Among 14 crystals of space group P4/mmm, one with a shear modulus of 78 GPa, within 4 GPa, was sought. Candidates were calculated one after another with r2SCAN in the unnamed code.

Each candidate's mean nearest-neighbour distance, as obtained in earlier calculations, is given in the following table.

```
candidate  mean nearest-neighbour distance (Å)
CaMgHf2P4                                2.667
Li2MgHg                                  2.956
HfTiAsC                                  2.402
Y2InCu                                   3.153
LaSc2S4I                                 2.611
Mn4Co3Ni                                 2.472
Mg2AsH                                   2.273
ZnCdSn2O4                                2.385
HfZn2Ga                                  2.797
HfVB2                                    2.273
TiTa3Ru2                                 2.746
YGaN2                                    2.312
HfV3N4                                   2.027
YScCu2                                   2.905
```

Earlier results for crystals of space group P4/mmm showed that those with a larger mean nearest-neighbour distance mostly had a lower shear modulus. This trend guided the choice of candidates.

The first candidate was Y2InCu, with a calculated shear modulus of 35 GPa.

Too low. A smaller mean nearest-neighbour distance was sought, and HfZn2Ga, at 2.797 Å, gave 76 GPa.

Target met by HfZn2Ga: 76 GPa, after two runs.